## Searching crystals that contain cobalt for a target degree of spin polarisation near the Fermi level

The task is to find, among 12 crystals that contain cobalt, a crystal with a degree of spin polarisation near the Fermi level of 101.7 %, to within 4.0 %. Each candidate is calculated separately with LDA in GPAW 26.7.0. All structures had been relaxed beforehand with r2SCAN. The following table gives the known mean atomic mass for each candidate.

```
candidate	structure	mean atomic mass (u)
TaAlCo6	P-6m2	70
Al4Co2Pt	Cm	60
CoRuMo2	P3m1	88
Ba2CoMoO6	Fm-3m	53
ZrCoF6	Fm-3m	33
InCo2	P6_3/mmc	78
TiAl3Co3W	R-3m	61
Co6NiIr	P-6m2	76
CoRu	NiAs type	80
CoNi2Ir3Si3	P3m1	93
CoCu2Sn	Heusler	76
Co6NiPt	P-6m2	76
```

The search is guided by earlier results for crystals that contain cobalt: where the mean atomic mass is higher, the degree of spin polarisation near the Fermi level is mostly lower.

1. The first candidate is InCo2. Its degree of spin polarisation near the Fermi level comes out as 70.3 %.
2. The result falls short of the target. We pick a crystal with a lower mean atomic mass, TiAl3Co3W at 61 u, and obtain 18.7 %.
3. The result for TiAl3Co3W moved away from the target, against the rule of thumb. The mean atomic mass is therefore not all that counts, and the search goes on. Since the value is below the target, the next choice is ZrCoF6, whose mean atomic mass is lower at 33 u. The result is 100.0 %.

This crystal is the one that was looked for, and the search ends.